The aim is to find which of 13 crystals of space group P4/nmm has a band gap of 3.631 eV to within 0.200 eV. Candidates are taken one at a time and calculated with r2SCAN+D3(BJ) in GPAW.

Earlier calculations provide the formation energy of every candidate, as summarized in the following table.

```
candidate,formation energy (eV/atom)
ZnSe,-0.636
SrBiS2F,-2.070
SnO,-1.394
SrSnBr4,-1.688
SrCaBr4,-2.327
SrPbF4,-3.310
KLiTe,-1.279
KNaTe,-1.215
PCl5,-0.720
PI5,-0.188
BaSnF4,-3.347
CuSe,-0.100
PBr5,-0.428
```

In crystals of space group P4/nmm, as earlier results show, the band gap mostly decreases as the formation energy becomes higher. This served as our guide in the search.

First we calculate PI5 and obtain 0.000 eV.

The result is below the target. We therefore pick SrCaBr4, whose formation energy is lower at -2.327 eV/atom, and obtain 3.716 eV.

This crystal therefore meets the requirement, which completes the search after two runs.